We look for a crystal with a minimum direct gap of 3.440 eV within 0.100 eV among 14 crystals of four elements. Each candidate gets its own r2SCAN calculation in VASP. Before these calculations, PBE relaxes the crystal structures. Each candidate comes with a known mean atomic mass, listed below.

| candidate | mean atomic mass (u) |
|---|---|
| CaTi2PbO6 (Amm2) | 43.90 |
| AlGaCu2O4 (P-3m1) | 35.97 |
| ScAl2BiO6 (R3) | 40.39 |
| Zr2Co2SbAs (R3m) | 82.83 |
| GaInTl2Se4 (I-42m) | 113.65 |
| La2YScO6 (Pm) | 50.77 |
| HfTiPb2O6 (Pmm2) | 73.68 |
| AlGa2AsP2 (Imm2) | 50.55 |
| SrTi2PbO6 (I-42m) | 48.65 |
| Ba2ScTaO6 (P4/mmm) | 59.66 |
| Ga5InAs5P (Cm) | 72.42 |
| LaScAl2O6 (I-42m) | 33.38 |
| LiAgBrCl (P3m1) | 57.54 |
| La2ScTaO7 (Cmmm) | 55.97 |

We let earlier results guide the choice: for crystals of four elements, the minimum direct gap is mostly smaller where the mean atomic mass is higher.

GaInTl2Se4 comes first. Its minimum direct gap is 1.037 eV. Since the value is too low, we choose Ba2ScTaO6, with a lower mean atomic mass of 59.66 u, and obtain 1.598 eV. That is too low, so we take a crystal with a lower mean atomic mass: LaScAl2O6, with 33.38 u. It gives 3.476 eV. That matches the target 3.440 eV within the tolerance, and the search stops at this crystal after three runs.